# Finding the right biaxial strain in the (001) plane for a chosen density in CrCo2Pd3O6 (C2/m)

At which biaxial strain in the (001) plane does the density of CrCo2Pd3O6 (C2/m) reach 7.229 g/cm³, within 0.020 g/cm³? Calculations with PET-OMat-S in UPET can answer this. Runs were possible at a fixed set of settings only. These were -1.5, -0.75, 0, +0.75 and +1.5 %.

The first run is at 0 %. It gives 7.415 g/cm³. The search tries +1.5 % next and gets 7.242 g/cm³. The reason for this choice is simple. The value was too high, and stretching a crystal usually lowers its density. The value is within the tolerance. No further runs are needed.